The question is which of 11 crystals that contain aluminium has a refractive index of 2.05, within 0.02. I calculated the refractive index with PBEsol in VASP 6.6.1, one candidate at a time.

From earlier calculations we already know the band gap of every candidate:

| candidate | structure | band gap (eV) |
|---|---|---|
| Al5InP6 | P31m | 1.7 |
| AlBN2 | Pmc2_1 | 3.9 |
| Al2InCu3O6 | C2/m | 1.3 |
| YAl2GaN4 | Pm | 2.1 |
| TaAlO4 | Cmmm | 1.8 |
| Sr2VAlO6 | Fm-3m | 1.2 |
| Al2Ga3InN6 | P-4m2 | 1.5 |
| Al2B2PN3 | Pm | 1.1 |
| ZnAlGaS4 | I-4 | 2.8 |
| AlF3 | R-3c | 7.8 |
| AlInO3 | R3c | 2.4 |

For crystals that contain aluminium, earlier results suggest that those with a larger band gap mostly have a lower refractive index. That helps narrow down which candidate to try.

The first calculation is for TaAlO4. It gives 2.17. Too high. Moving to a larger band gap, the next candidate is AlInO3 (2.4 eV), which gives 2.05. This one meets the target of 2.05, so the search ends here after two runs.